We sought to identify which of 8 crystals that contain calcium has a volume per atom of 38.52 Å³, to within 0.60 Å³, by calculating the volume per atom of one candidate at a time with r2SCAN+rVV10 in VASP 6.6.1. For each candidate the mean atomic mass is already available, and the values are listed below.

| candidate | structure | mean atomic mass (u) |
|---|---|---|
| CaGa2C2 | P2/m | 41 |
| CaS | rock salt | 36 |
| CaSe | rock salt | 60 |
| CaMgC2O6 | R-3 | 18 |
| SrCa2P2O8 | R-3m | 28 |
| Ca3Ag3AsP2 | P-62m | 65 |
| Ca3H2I4 | I4/mmm | 70 |
| CaAg2S2 | P-3m1 | 64 |

Earlier data for crystals that contain calcium suggest that the mean atomic mass and the volume per atom vary together: where the mean atomic mass is higher, the volume per atom is mostly larger as well. The choice of candidates followed this pattern.

1. The search started with SrCa2P2O8, yielding 11.65 Å³.
2. The result lies below the target. The next candidate, Ca3H2I4, has a higher mean atomic mass (70 u) and gave 38.14 Å³.

As the value lies within the tolerance, this is the crystal sought, found after two runs.